### InSbTe3 (single layer): finding the biaxial strain in its plane that gives the wanted band gap

The question here is which biaxial strain in its plane gives InSbTe3 (single layer) a band gap of 0.187 eV, within 0.008 eV. I calculated it with PBEsol in VASP. The only settings available for runs are -1.5, -0.75, 0, +0.75 and +1.5 %.

The first run, at -0.75 %, gives 0.212 eV.

The result is too high. I made a second run at +0.75 % to find the direction, and it gives 0.297 eV.

By a straight line through the two latest results the target lies at about -1.19 %. At -1.5 %, the closest available, I get 0.171 eV.

Result of the search: no setting fits. 0.187 eV falls between the results for the neighbouring settings -1.5 % and -0.75 %, outside the tolerance of both. Closest is -1.5 % (0.171 eV). A straight line through the two results crosses the target at about -1.21 %.